We want the pressure at which SnO2 (rutile) has a density of 6.92 g/cm³, give or take 0.01 g/cm³. I used PBEsol in VASP to find it. The runs are limited to 0, 1.5, 3 and 6 GPa.

The first run, at 6 GPa, gives 7.04 g/cm³. Right now the value is too high. Since pressure raises the density, I moved to 3 GPa. The value there is 6.94 g/cm³. That step went the right way but not far enough. So I went further, to 1.5 GPa. It gives 6.88 g/cm³. Between the neighbouring settings 1.5 GPa and 3 GPa, the result passes through 6.92 g/cm³. Neither of them lands within the tolerance, though. 3 GPa comes closest, with 6.94 g/cm³. If the result changed linearly between them, the target would sit at roughly 2.5 GPa.

I have put every run in the table below, in order.

\begin{tabular}{lr}
\hline
pressure (GPa) & density (g/cm³) \\
\hline
6 & 7.04 \\
3 & 6.94 \\
1.5 & 6.88 \\
\hline
\end{tabular}